### A search among films that contain zinc for a given surface energy

The question is which of the 10 films that contain zinc reaches a surface energy of 0.317 J/m² within 0.030 J/m². Each candidate gets its own calculation with r2SCAN in VASP 6.6.1.

The candidates and their mean nearest-neighbour distances from earlier calculations are listed in the table.

```
candidate          crystal structure    film  mean nearest-neighbour distance (Å)
SrZn2N2(11-20)                 P-3m1   5.4 Å                                 2.13
ZnCdTe2(100)                  Pmn2_1   9.0 Å                                 2.65
ZnBeHgTe3(010)                    Cm   6.4 Å                                 2.51
Zn3SeS2(11-20)                  P3m1   3.9 Å                                 2.27
ZnTe(110)                zinc blende   8.6 Å                                 2.60
ZnCd2TeSe2(11-20)               P3m1   4.4 Å                                 2.52
Zn3Se2S(100)                  Cmc2_1   5.9 Å                                 2.36
ZnCd4Te5(11-20)                  R3m   6.8 Å                                 2.74
MgZn2Se3(010)                   Imm2  12.2 Å                                 2.44
ZnO(10-10)                  wurtzite  11.2 Å                                 1.92
```

Earlier results on films that contain zinc give a trend. Where the mean nearest-neighbour distance is larger, the surface energy is mostly lower. The choice of candidate follows it. The search starts with SrZn2N2(11-20). The result is 1.257 J/m². Since this exceeds the target, the search moves to a larger mean nearest-neighbour distance. ZnCd4Te5(11-20) has 2.74 Å and gives 0.281 J/m². The linear estimate from the last two results is a mean nearest-neighbour distance of about 2.72 Å. Among the remaining candidates, ZnCdTe2(100) is nearest, with 2.65 Å. The result is 0.229 J/m². This is a step away from the target, contrary to the rule of thumb. The mean nearest-neighbour distance of ZnCdTe2(100) did not predict it well. The search continues. With the result too low, the search moves to ZnTe(110), whose mean nearest-neighbour distance of 2.60 Å is smaller, and obtains 0.317 J/m². This is the crystal sought. The search took four runs.